**Screening the minimum direct gap of crystals of space group R-3m**

The search covers 9 crystals of space group R-3m, looking for a minimum direct gap of 0.8 eV with a tolerance of 0.1 eV. Each candidate is calculated separately with PBEsol in CP2K 2026.2.

Values of the formation energy, known from earlier calculations, are given for each candidate in the table below.

```
candidate  formation energy (eV/atom)
SrP2C                          0.0133
K4CdP2                        −0.3498
ZnGeN2                         0.0852
Si5GeN8                       −0.9554
NaN3                          −0.1630
Cs2O                          −1.0449
CsCdCl3                       −1.5427
ScGaIn2N4                     −0.4657
Si3Ge3N8                      −0.6655
```

For crystals of space group R-3m, earlier results link a higher formation energy with a smaller minimum direct gap in most cases, which indicates where to look next.

For Si5GeN8, the first candidate, the result is 2.4 eV.

A value that is too high calls for a higher formation energy, so K4CdP2, whose formation energy is −0.3498 eV/atom, is calculated next, giving 1.0 eV.

A straight line through the last two results puts the target at a formation energy of about −0.2633 eV/atom. Of the remaining candidates, NaN3 comes nearest with −0.1630 eV/atom and gives 4.3 eV.

With NaN3, the result moved the wrong way, a sign that the formation energy does not determine everything. The search proceeds nonetheless. Since the result exceeds the target, the next choice is ZnGeN2, whose formation energy of 0.0852 eV/atom is higher. It yields 0.8 eV.

With this result the crystal sought is found, and no further candidates are examined.